### Finding the pressure that gives AlGa3O6 (Cm) a chosen band gap

Our goal: tune the pressure until the band gap of AlGa3O6 (Cm) comes to 2.855 eV, to within 0.020 eV. Each run is a PBE calculation done in VASP 6.6.1. The settings we can run are 0, 2, 4 and 8 GPa, and those are the only ones available to us.

A first run at 0 GPa gives 2.484 eV. Since the first run sat at one end of the range and its value was already too low, there is only one direction left to go. So we move to 4 GPa, which gives 2.673 eV. The linear estimate from the last two runs is about 7.9 GPa. We take 8 GPa, the nearest setting we have, which gives 2.847 eV. This result is close enough to the target of 2.855 eV, which ends the search.